## The pressure at which Nb2Ru9Mo (P4/mmm) attains a prescribed lattice parameter c

The pressure is varied until the lattice parameter c of Nb2Ru9Mo (P4/mmm) lies within 0.01 Å of 11.63 Å. The lattice parameter c is obtained with PBE in VASP 6.6.1. Only the settings 0, 2, 4 and 6 GPa are available for calculation.

Run 1 is at 4 GPa and gives 11.61 Å. The last result was too low. The relevant physical fact is that pressure usually shortens the lattice parameters. Accordingly, 0 GPa was chosen next. This run gave 11.66 Å. A linear estimate gives about 2.4 GPa. The nearest setting that can be used is 2 GPa. It gives 11.63 Å. The deviation from 11.63 Å is within the tolerance. In total, the search took three runs.

The following table gives every run described above, in the order of execution.

```
pressure (GPa)  c (Å)
4               11.61
0               11.66
2               11.63
```